For Sr2HfSnO6 (I4/m), the biaxial strain in the (001) plane giving a mean nearest-neighbour distance of 2.158 Å, within 0.001 Å, was sought. The runs used MACE-MPA-0 in MACE. Runs were available for -3, -2, -1 and 0 %, and only for these.

The first run, at 0 %, gave 2.186 Å. It is known that stretching a crystal usually moves its atoms apart. With the value too high, −1 % was chosen next and gave 2.178 Å. A linear estimate from the last two runs put the target at about −3.5 %. The run was made at −3 %, the closest setting available, and gave 2.158 Å. The result lay within the tolerance of the target, so no further runs were made.